**Search among crystals that contain tungsten for a wanted maximum zone-centre phonon frequency without LO shift**

The question was which of 13 crystals that contain tungsten would give a maximum zone-centre phonon frequency without LO shift of 766.4 cm⁻¹, with a tolerance of 20.0 cm⁻¹. Candidates were calculated one after the other with PET-OMat-S in UPET 0.3.1.

The table below gives the mean atomic mass of every candidate, which was known beforehand.

| candidate | structure | mean atomic mass (u) |
|---|---|---|
| CrWMo2N4 | P-3m1 | 60.47 |
| VW3N4 | P3m1 | 82.31 |
| Ti2NiW | P4/mmm | 84.57 |
| W2MoO9 | P-3m1 | 50.64 |
| W2MoC3 | P-6m2 | 83.28 |
| MnWSi2 | Amm2 | 73.74 |
| Hf2TiWO8 | Pm | 59.72 |
| Pd2PtWSi4 | Pm | 88.01 |
| Nb3W4Mo | Cmm2 | 138.75 |
| HfW2N3 | P2/m | 98.03 |
| CoNiW4 | R-3m | 142.16 |
| VW2N3 | Amm2 | 76.77 |
| TaWC2 | P4/mmm | 97.20 |

Earlier results for crystals that contain tungsten showed that those with a higher mean atomic mass mostly had a lower maximum zone-centre phonon frequency without LO shift, and this guided the choice of candidates.

The calculation for the first candidate, W2MoC3, gave 722.9 cm⁻¹.

With the result too low, we chose MnWSi2, whose mean atomic mass of 73.74 u was lower. Its calculation gave 512.6 cm⁻¹.

MnWSi2 did not follow the rule of thumb, and its result ended further from the target. The mean atomic mass therefore did not fully decide the outcome, and we carried on. Since the value was too low, the next candidate had a lower mean atomic mass. This was Hf2TiWO8, with a mean atomic mass of 59.72 u, and it gave 775.9 cm⁻¹.

With this result close enough to 766.4 cm⁻¹, the search among the crystals was complete.